The question here is which of 10 crystals of space group P4/mmm has a band gap of 2.370 eV, within 0.090 eV. The band gap is calculated with PW91 in Quantum ESPRESSO, one candidate at a time. All structures were first relaxed with PBEsol and then used as they were. The mean atomic mass of each candidate is already known and is listed below.

| candidate | mean atomic mass (u) |
|---|---|
| LiSbS2 | 48 |
| HfAl2PbO6 | 54 |
| CaHfAl2O6 | 37 |
| InAu2Pd | 154 |
| BaHfAl2O6 | 47 |
| Ga2Cu | 68 |
| BaPd2As2 | 100 |
| Ba2TiSnO6 | 54 |
| Na2TaNbO6 | 42 |
| TaVN2 | 65 |

Since earlier results for crystals of space group P4/mmm show that a higher mean atomic mass mostly goes with a smaller band gap, this trend serves as a guide in the search. The first candidate is Na2TaNbO6, and its band gap comes out as 1.740 eV. The result is too low. Following the rule of thumb, we pick CaHfAl2O6, which has a lower mean atomic mass of 37 u, and obtain 2.334 eV. CaHfAl2O6 meets the target with 2.334 eV, after two runs in total.